The task is to find, among 11 point defects in crystals that contain nitrogen, a crystal whose substitution energy is 3.774 eV within 0.200 eV. Each candidate is calculated in turn with r2SCAN, using the unnamed code. For each candidate the change in volume per atom has been calculated before, and the values are listed in the table.

| candidate | crystal structure | defect | change in volume (%) |
|---|---|---|---|
| TiN | rock salt | Pt-doped, cell of 54 atoms | 1.034 |
| Al2Ga4As5N | Pm | Ge-doped, cell of 24 atoms | 0.464 |
| NbN | WC type | W-doped, cell of 36 atoms | -0.443 |
| GaInSbN | R3m | Si-doped, cell of 28 atoms | 0.188 |
| W2MoN3 | R32 | Cl-doped, cell of 24 atoms | 4.831 |
| Nb2CN | Imm2 | O-doped, cell of 32 atoms | 0.058 |
| Zr2CN | R-3m | Si-doped, cell of 32 atoms | 2.992 |
| NbMoN2 | P-6m2 | W-doped, cell of 36 atoms | 0.056 |
| MgZnSi2N4 | P2_1 | S-doped, cell of 32 atoms | 4.806 |
| Nb4CN2 | I-4m2 | O-doped, cell of 35 atoms | -0.014 |
| Al6As3P2N | P31m | Sn-doped, cell of 36 atoms | 1.869 |

Among point defects in crystals that contain nitrogen, a larger change in volume per atom has mostly gone with a higher substitution energy in earlier results, and this guides which candidate to try.

1. The first candidate is O-doped Nb4CN2, whose substitution energy comes out at -1.190 eV.
2. To bring the value up, we move to Si-doped Zr2CN, whose change in volume per atom of 2.992 % is larger. Its result is 3.527 eV.
3. The target has not been reached, and so the next choice is S-doped MgZnSi2N4, with a larger change in volume per atom (4.806 %). This gives 3.886 eV.

This is the crystal we were looking for, so the search ends here.